At which pressure does the band gap of LiCuS (half-Heusler) come to 2.56 eV, within 0.02 eV? Calculations with HSE06 in the unnamed code answer this. The geometries rest on a prior relaxation with PBEsol, a different method from the one used for the values. Only the settings 0, 4, 8 and 12 GPa are available for this search.

Starting at 0 GPa, the calculation gives 2.40 eV. The first result, from a setting at the end of the range, lies below the target. The remaining settings all lie on one side, and the search picks 4 GPa from them. This run returns 2.57 eV. With this result inside the tolerance, the search concludes after two runs. Interpolation between the runs places exactly 2.56 eV at about 3.76 GPa.